For TiNbMo2 (Imm2), the volume per atom depends on the strain along [100] under uniaxial stress. Using PBE in CP2K, we search for the strain along [100] under uniaxial stress that gives 16.49 Å³, within 0.01 Å³. Consider only -1.6, -0.8, 0, +0.8 and +1.6 %, since runs at any other setting are not possible here.

The run at 0 % returns 16.43 Å³.
With the value too low, the next setting is chosen on the side indicated by the fact that stretching a crystal usually gives it more volume. This is +1.6 %, and the result is 16.54 Å³.
From the last two runs, a linear estimate gives +0.87 %. The run at the nearest setting, +0.8 %, yields 16.49 Å³.
The value is accepted. In total, three runs were made.